At what thickness of a film with (001) faces would the mean nearest-neighbour distance of WGe (P2_13) reach 2.5413 Å, within 0.0010 Å? Calculations with PET-OMat-S in UPET were used to find out. Only a fixed set of settings was available for the simulations: 5, 7.5, 10 and 12.5 Å.

The search began at 10 Å, which gave 2.5468 Å. The first value was too high. Without knowing which way to move, we ran a second calculation at 5 Å, which gave 2.5637 Å. The change was in the wrong direction, so 12.5 Å was tried next and gave 2.5418 Å. With that, the target of 2.5413 Å was met, and the search stopped.